Which of 14 crystals that contain tungsten has a formation energy of -0.815 eV/atom, within 0.020 eV/atom? The formation energy is calculated with PBE+D3(BJ) in VASP 6.6.1, one candidate at a time.

Earlier calculations give the mean nearest-neighbour distance of each candidate:

```
candidate,structure,mean nearest-neighbour distance (Å)
NbWS4,C2/m,2.4174
NbW3SeS7,Cm,2.4223
W2SeS3,Pm,2.4258
ReW2MoS8,Cm,2.3962
NbWMo2Se8,P-6m2,2.5463
HfTaW2Se8,P-6m2,2.5842
WMoTeSe3,C2/m,2.5618
W4TeS7,P3m1,2.4370
WMoP2F2,P-6m2,2.4039
Ti2WMoS8,Pmm2,2.4000
HfW3Te3Se5,Pm,2.6027
NbWSe4,P-6m2,2.5645
W3MoTe4S4,P3m1,2.5208
Nb2W2SeS7,Pm,2.4299
```

Among crystals that contain tungsten, a larger mean nearest-neighbour distance has mostly gone with a higher formation energy in earlier results, and the search uses this as a guide. Starting with NbWMo2Se8, the result is -0.682 eV/atom. Too high, so the search moves to a smaller mean nearest-neighbour distance. The choice is W3MoTe4S4, with 2.5208 Å, which gives -0.490 eV/atom. The rule of thumb fails for W3MoTe4S4, whose result moved away from the target. The mean nearest-neighbour distance does not settle the matter alone. Since the value lies above the target, Ti2WMoS8 is chosen next for its smaller mean nearest-neighbour distance of 2.4000 Å. It yields -1.057 eV/atom. The last two results, joined by a straight line, call for a mean nearest-neighbour distance near 2.4516 Å. Among those left, W4TeS7 (2.4370 Å) is closest. It gives -0.805 eV/atom. Its result meets the target of -0.815 eV/atom within the tolerance, and the search among the crystals ends.